Which of 12 crystals of three elements reaches a band gap of 5.9 eV, within 0.2 eV? We compute candidates one by one using HSE06@PBE in GPAW 26.7.0. Before these calculations, another method, PBEsol, relaxes the crystal structures. The table below gives the mean atomic mass, known in advance, for each candidate.

| candidate | mean atomic mass (u) |
|---|---|
| LiAg3S2 (Ibam) | 65.78 |
| AlGaO3 (R-3) | 28.94 |
| Ca2ZnAs2 (I4/mmm) | 59.08 |
| LuTlTe2 (I4/mcm) | 158.64 |
| ZrHf4O10 (C2/m) | 64.34 |
| MgCd5O6 (P31m) | 56.86 |
| InAsO4 (I4_1/a) | 42.29 |
| ZrHfS4 (Pmmn) | 66.33 |
| BPSe4 (I-4) | 59.61 |
| NaInS2 (R-3m) | 50.48 |
| MgHg2S3 (P3m1) | 86.94 |
| Na2MgF4 (I4/mmm) | 20.90 |

Among crystals of three elements, a higher mean atomic mass mostly goes with a smaller band gap, according to earlier results. The search uses this to pick candidates. MgCd5O6 goes first, with a band gap of 1.5 eV. That is too low, so we move to a crystal with a lower mean atomic mass: Na2MgF4, at 20.90 u. It gives 8.1 eV. From the last two results, a straight line places the target at a mean atomic mass of about 32.89 u. AlGaO3, with 28.94 u, lies closest and yields 5.9 eV. This is the crystal we want, and the search ends.